Which of 14 crystals that contain indium has a formation energy of -1.2392 eV/atom within 0.0500 eV/atom is determined by PET-MAD-S 1.6 calculations in UPET 0.3.1, one candidate at a time. The candidates, with their known mean atomic mass:

| candidate | structure | mean atomic mass (u) |
|---|---|---|
| AlIn5Sb6 | P-4m2 | 111 |
| Sc2GaInSe6 | P-3m1 | 75 |
| Ga3InSb4 | P3m1 | 101 |
| YIn5N6 | P31m | 62 |
| YGa2InN4 | P2/m | 50 |
| YSc3InN5 | Cm | 41 |
| GaIn2SbN2 | P3m1 | 75 |
| In2AsP | Pm | 84 |
| InB3Sb4 | Pm | 79 |
| AlIn2SbAs2 | Imm2 | 88 |
| LiY2Zn8In | Pmmm | 69 |
| GaInSb2 | R-3m | 107 |
| In2Ag3 | R-3m | 111 |
| YSc2In2N5 | R3m | 48 |

In crystals that contain indium, earlier results link a higher mean atomic mass mostly to a higher formation energy. This trend guides which candidate comes next. The formation energy of In2AsP, the first candidate, comes out as -0.3752 eV/atom. The result is too high. Next is YSc2In2N5, whose mean atomic mass is lower (48 u), giving -1.2490 eV/atom. This crystal satisfies the target within tolerance and is the one sought.